Finding the strain along [1-100] under uniaxial stress that gives WMo3Te2Se6 (P3m1) a chosen band gap

Calculations with rev-vdW-DF2 in Quantum ESPRESSO seek the strain along [1-100] under uniaxial stress at which the band gap of WMo3Te2Se6 (P3m1) equals 0.697 eV, within 0.005 eV. The possible settings are -2, -1, 0, +1 and +2 %. Values between them were not calculated.

The search starts at 0 %. This gives 0.672 eV. This is too low. One run does not show which way to go. A second run is made at -1 %. It gives 0.681 eV. By a linear estimate, the target lies at about -2.8 %. The run is made at -2 %, the nearest possible setting. It yields 0.696 eV. This is within the tolerance, and the search ended.